ZrO2 (P4_2/nmc): finding the right biaxial strain in the (001) plane for a target minimum direct gap

Take ZrO2 (P4_2/nmc). Which biaxial strain in the (001) plane gives it a minimum direct gap of 5.081 eV, to within 0.040 eV? We'll find out by running G0W0@PBE in VASP. The geometries here were relaxed with PBEsol first. These calculations used them as they were. Runs are possible at -2.4, -1.2, 0, +1.2 and +2.4 %. That's the full list.

We start at 0 %. That gives 5.680 eV. We're above the target. Which way to move? One run can't say. So we try +1.2 %, and get 5.385 eV.

Draw a straight line through the last two runs. It hits the target at about +2.4 %. The nearest setting we can use is +2.4 %. There we get 5.093 eV. Close enough to 5.081 eV. We can stop.